Finding a wanted formation energy among crystals that contain tellurium

The aim is to find, among 9 crystals that contain tellurium, a crystal whose formation energy is −0.56 eV/atom within 0.03 eV/atom. We use PBE+D3(BJ) in VASP and calculate one candidate at a time.

Here are the mean nearest-neighbour distances of the candidates, from calculations done before.

```
candidate,structure,mean nearest-neighbour distance (Å)
GaInBi4Sb2Te12,Pm,3.01
Ti2TeSe3,P3m1,2.59
NbPtTe2Se2,Pm,2.63
Bi2Sb6Te6Se5S,Pm,2.92
Al2In2Te3Se3,Pm,2.60
Bi2Sb4Te3Se6,C2/m,2.88
WMo3TeSe7,P3m1,2.55
Hf3Ta2Te2Se8,P3m1,2.66
Hf2TiTe3Se3,Cm,2.68
```

Earlier results for crystals that contain tellurium show that those with a larger mean nearest-neighbour distance mostly have a higher formation energy. This guides the choice of candidates. The first candidate is NbPtTe2Se2, and its formation energy comes out as −0.41 eV/atom. This is too high, so we go to a crystal with a smaller mean nearest-neighbour distance: WMo3TeSe7, whose mean nearest-neighbour distance is 2.55 Å. It gives −0.58 eV/atom. This crystal is the one we were looking for.